Determination of the biaxial strain in the (100) plane that gives TaNbCN (P4/mmm) a specified in-plane stress

To establish the biaxial strain in the (100) plane that gives TaNbCN (P4/mmm) an in-plane stress of 13.51 GPa, within 2.00 GPa, a series of PBEsol calculations is run in Quantum ESPRESSO. Calculations are available only at -2.4, -1.2, +1.2 and +2.4 %.

The search begins at -2.4 %, where the result is -16.14 GPa. The value obtained so far is too low. Since more stretching needs more tensile stress, the next setting is -1.2 %, which gives -7.84 GPa. A linear estimate from the last two runs places the target at about +1.9 %. The run is made at +2.4 %, the nearest available setting, and gives 14.23 GPa. This lies within the tolerance, and no further runs are required.

A complete list of the runs, in the order in which they were made, is given in the table below.

```
strain (%)  in-plane stress (GPa)
-2.4                       -16.14
-1.2                        -7.84
2.4                         14.23
```